# Finding a target volume per atom among crystals that contain phosphorus

The question was which of 12 crystals that contain phosphorus had a volume per atom of 21.32 Å³, within 0.40 Å³. It was answered by PET-OMAD-S calculations in UPET 0.3.1, one candidate after another. The mean atomic mass was available for all candidates before the search and is shown in the following table.

| candidate | mean atomic mass (u) |
|---|---|
| MgAgP (half-Heusler) | 54.4 |
| AlIn4As3P2 (C2) | 77.3 |
| Al2Ga4PN5 (P3m1) | 36.2 |
| In4PN3 (P-43m) | 66.5 |
| ZnGeAsP (P3m1) | 61.0 |
| Zn4SiSn3P8 (C2) | 55.8 |
| Ta3Nb3P2N4 (P1) | 78.3 |
| Sc4AsP3 (Pm-3m) | 43.5 |
| Ta2NbP3 (Amm2) | 91.3 |
| BP (wurtzite) | 20.9 |
| Ga2B2PN3 (Amm2) | 29.3 |
| B3AsPN (P3m1) | 25.4 |

For crystals that contain phosphorus, earlier results indicated that the volume per atom is mostly larger where the mean atomic mass is higher. This was used to pick candidates.

The search started from Al2Ga4PN5, which gave 12.23 Å³. To raise the value, a higher mean atomic mass was needed. AlIn4As3P2, with a mean atomic mass of 77.3 u, came next and gave 25.87 Å³. From the last two results, a straight line pointed to a mean atomic mass of about 63.6 u. The remaining crystal closest to this was ZnGeAsP, with 61.0 u. Its result was 21.20 Å³. This crystal satisfied the target within the tolerance, and no further candidates were checked.